**Searching crystals of space group P4/mmm for a chosen longitudinal speed of sound**

Candidate by candidate, SevenNet-0 calculations in SevenNet test 15 crystals of space group P4/mmm for a longitudinal speed of sound within 0.20 km/s of 3.77 km/s. From earlier calculations, the mean nearest-neighbour distance of each candidate is known. The values are as follows.

| candidate | mean nearest-neighbour distance (Å) |
|---|---|
| TiNbC2 | 2.2096 |
| TaRhRu2 | 2.7536 |
| FeHgPt2 | 2.6758 |
| CrInCN | 2.2528 |
| CrNi2Mo | 2.5311 |
| BaSr2Hf3O9 | 2.2443 |
| Al2CuIr | 2.6153 |
| HfTiCN | 2.2173 |
| LaTiAl2O6 | 1.9866 |
| CdPd | 2.8517 |
| Mg6InSn | 3.1714 |
| BaHf2PbO6 | 2.2578 |
| Y2CoSn8 | 2.9915 |
| NaLaZr2O6 | 2.2411 |
| Ba2SrHf3O9 | 2.2556 |

Among crystals of space group P4/mmm, a larger mean nearest-neighbour distance mostly goes with a lower longitudinal speed of sound, according to earlier results. The search uses this to pick its next candidate.

For HfTiCN, the first candidate, the calculation returns 7.01 km/s.

That is too high, so we pick a crystal with a larger mean nearest-neighbour distance: CdPd, with 2.8517 Å. It gives 3.67 km/s.

This is the crystal the search is after, found after two runs.